## Crystals of space group Pm-3m: screening by effective electron mass

This record asks which of 9 crystals of space group Pm-3m has an effective electron mass of 0.29 mₑ, to within 0.01 mₑ. The effective electron mass is calculated for one candidate at a time with LDA in PySCF. Structures were taken as relaxed with PBEsol prior to the calculations reported here.

Values of band gap from earlier calculations are listed for every candidate below.

| candidate | band gap (eV) |
|---|---|
| Rb3AgBr4 | 1.08 |
| Ca4S3O | 2.13 |
| Ca4TeS3 | 1.88 |
| K3AuO | 0.39 |
| Ca4Te3S | 1.50 |
| Ca4SO3 | 2.68 |
| K3BrO | 0.73 |
| K3IO | 1.00 |
| Sr3CaSe4 | 2.15 |

For crystals of space group Pm-3m, earlier results link a larger band gap to a larger effective electron mass in most cases, so candidates were chosen with this in mind.

Ca4Te3S is calculated first and gives 0.31 mₑ.

With the result too high, the next choice is Rb3AgBr4, which has a smaller band gap (1.08 eV). The calculation gives 0.29 mₑ.

As this is close enough to the target of 0.29 mₑ, no further crystals were examined.